**Matching a required shear modulus within crystals that contain yttrium**

Target: shear modulus of 22.6 GPa (tolerance 0.8 GPa). Candidates: 11 crystals that contain yttrium. Method: PBE+D3(BJ), VASP 6.6.1, one candidate per run. The table lists the volume per atom of every candidate, taken from earlier calculations.

| candidate | volume per atom (Å³) |
|---|---|
| YAlO3 (P3m1) | 12.04 |
| Y2Se3 (R-3m) | 27.50 |
| LaYGeI2 (P2/m) | 34.03 |
| YIO (P4/nmm) | 23.24 |
| YBiS2O (P4/nmm) | 21.05 |
| Y2Te2S (R-3m) | 28.86 |
| LaYI6 (R3) | 43.58 |
| YTeCl (P6_3mc) | 30.27 |
| LaYI2O2 (Imma) | 24.60 |
| Y2GeI2 (C2/m) | 31.66 |
| LaYGeI2 (R3m) | 34.04 |

Earlier results for crystals that contain yttrium show that those with a larger volume per atom mostly have a lower shear modulus. This guides the choice of candidates. YBiS2O is calculated first. Result: 32.1 GPa. Too high. Next candidate with a larger volume per atom: Y2Te2S (28.86 Å³), result 22.2 GPa. The crystal sought has been found, after two runs.